Which of 12 selenium-doped crystals has a change in volume per atom of 2.748 %, within 0.200 %? The change in volume per atom is calculated for one candidate at a time with MACE-MPA-0 in MACE. From earlier calculations, the candidates have the following distances to the site's neighbours.

| candidate | crystal structure | defect | mean distance to neighbours (Å) |
|---|---|---|---|
| NaNO2 | Imm2 | Se-doped, cell of 32 atoms | 1.71 |
| In2SbP | R3m | Se-doped, cell of 28 atoms | 2.77 |
| InAlSb2 | P3m1 | Se-doped, cell of 36 atoms | 2.73 |
| MgZn3O4 | P3m1 | Se-doped, cell of 32 atoms | 2.36 |
| ZnSnAs2 | I-42d | Se-doped, cell of 32 atoms | 2.68 |
| TiO2 | P4_2/mnm | Se-doped, cell of 48 atoms | 2.43 |
| NbAsP | C2/m | Se-doped, cell of 36 atoms | 2.32 |
| CN | Pnnm | Se-doped, cell of 64 atoms | 1.82 |
| Al2S3 | R-3c | Se-doped, cell of 30 atoms | 2.51 |
| Ca2ZrHfS6 | R3 | Se-doped, cell of 30 atoms | 2.84 |
| Hf4C3N | Pm-3m | Se-doped, cell of 32 atoms | 2.50 |
| In2SbAs | R3m | Se-doped, cell of 28 atoms | 2.78 |

Candidates are selected according to a trend among selenium-doped crystals: earlier results show that a larger distance to the site's neighbours mostly goes with a smaller change in volume per atom. Starting with Se-doped ZnSnAs2, the result is 0.259 %. To raise the result, Se-doped NbAsP, with a smaller distance to the site's neighbours of 2.32 Å, is calculated next: 0.830 %. Since the value is too low, Se-doped CN follows, with its smaller distance to the site's neighbours of 1.82 Å. The result is 2.833 %. This crystal is therefore the one sought, and the search ends.